To find the thickness of a film with (010) faces at which the electron affinity of Li2O (Pnma) comes to 1.00 eV within 0.01 eV, we ran r2SCAN calculations in the unnamed code. Calculations could be set up at 4.6, 6.2, 7.7 and 9.3 Å and at no other settings.

At 9.3 Å, the first calculation gave 0.94 eV. After the first run at the end of the range gave too low a value, the only settings left were on one side of it. We ran 7.7 Å next. The result was 0.97 eV. The last step went the right way but not far enough, so the next run was at 6.2 Å, further on. It gave 1.00 eV. The value was within the tolerance, so we stopped after three runs.